Tuning the in-plane stress of GaIn3N4 (Pm) through the biaxial strain in the (001) plane

For GaIn3N4 (Pm), the biaxial strain in the (001) plane is varied until the in-plane stress reaches 1.8 GPa within 0.3 GPa, with each run calculated by PBE in CP2K. At settings other than -1.5, -0.75, +0.75 and +1.5 %, no runs could be done.

The first run, at −0.75 %, gives −1.7 GPa. Up to this point the value was too low. It is known that more stretching needs more tensile stress, so the search moved to +0.75 % and obtained 1.7 GPa. This meets the target within the tolerance, which ended the search.